# Searching among crystals of space group Imma that contain sulfur for a target transverse speed of sound

Looking for a transverse speed of sound of 2.57 km/s within 0.02 km/s among 10 crystals of space group Imma that contain sulfur, calculating one candidate at a time with MACE-MPA-0 in MACE.

Earlier calculations give the volume per atom for all candidates, collected in this table.

| candidate | volume per atom (Å³) |
|---|---|
| ScInFeS4 | 21.283 |
| SnSO | 19.069 |
| MgZnSiS4 | 18.994 |
| CsAlSO | 24.369 |
| MgZnGeS4 | 19.988 |
| Ca3GeS | 28.759 |
| ZrSnS4 | 24.258 |
| HfSnS4 | 23.937 |
| TiCrAgS4 | 19.638 |
| Sr3SiS | 34.426 |

The choice is guided by earlier results for crystals of space group Imma that contain sulfur, where a larger volume per atom mostly came with a lower transverse speed of sound.

ZrSnS4 goes first and gives 2.43 km/s.

Too low, so we chose ScInFeS4, with a smaller volume per atom of 21.283 Å³. It gives 2.57 km/s.

This is the crystal we were looking for, found after two runs.